Here we search among 9 crystals of space group P4/nmm that contain oxygen for one with a longitudinal speed of sound of 7.03 km/s, within 0.10 km/s. Each candidate is calculated in turn with SevenNet-l3i5 in SevenNet 0.13.0.

For each candidate, the volume per atom is available from previous calculations and is listed below.

```
candidate,volume per atom (Å³)
CaGaO,16.17
LaZnSbO,21.81
ThSO,17.93
ThTeO,22.02
ReMoO6,14.18
MgCdO2,11.86
MgZn2SiO5,10.92
ThSeO,19.35
Mg3SiO5,10.76
```

To choose the next candidate, we rely on a trend seen in earlier results for crystals of space group P4/nmm that contain oxygen: a larger volume per atom mostly comes with a lower longitudinal speed of sound.

Starting with ThSO, we get 4.83 km/s.

Too low, so we move to a smaller volume per atom and try MgCdO2 (11.86 Å³). Its result is 5.98 km/s.

Since this falls short, the next candidate should have a smaller volume per atom. We take Mg3SiO5, with 10.76 Å³, and get 8.67 km/s.

The straight line through the last two results meets the target at a volume per atom of about 11.43 Å³, so MgZn2SiO5, with 10.92 Å³, comes next. It gives 7.06 km/s.

The value agrees with the target within the tolerance, and the search is complete after four runs.